## Finding the share of W replaced by Mo at which WO3 (P6/mmm) reaches a set transverse speed of sound

At which share of W replaced by Mo does the transverse speed of sound of WO3 (P6/mmm) reach 5.28 km/s, within 0.04 km/s? I answer this with r2SCAN calculations in the unnamed code. Only the following settings can be used for a run: 0, 33.3, 66.7 and 100 %.

My first run is at 33.3 % and gives 4.60 km/s. This is too low. To learn which way to move, I run a second point at 66.7 %, which gives 4.89 km/s.

Moving the same way again, I run at 100 %, since the last step did not go far enough. The result is 5.27 km/s. With that, the target is met and no further runs are needed.

The following table gives the complete sequence of runs, in the order I ran them.

| share replaced (%) | transverse speed of sound (km/s) |
|---|---|
| 33.3 | 4.60 |
| 66.7 | 4.89 |
| 100 | 5.27 |